Tuning the volume per atom of SrTiO3 (cubic perovskite) through the strain along [111] under uniaxial stress

The aim is to find the strain along [111] under uniaxial stress at which the volume per atom of SrTiO3 (cubic perovskite) reaches 12.195 Å³, within 0.010 Å³. Calculations with SevenNet-0 in SevenNet are used to answer this. Runs can be performed at -2.4, -1.2, 0, +1.2 and +2.4 %, and at no settings in between.

The search begins at 0 %, with a result of 12.270 Å³. At this point the result is too high. It is known that stretching a crystal usually gives it more volume. This points the search toward −1.2 %, where the value is 12.198 Å³. Since this falls within the tolerance, the search is finished.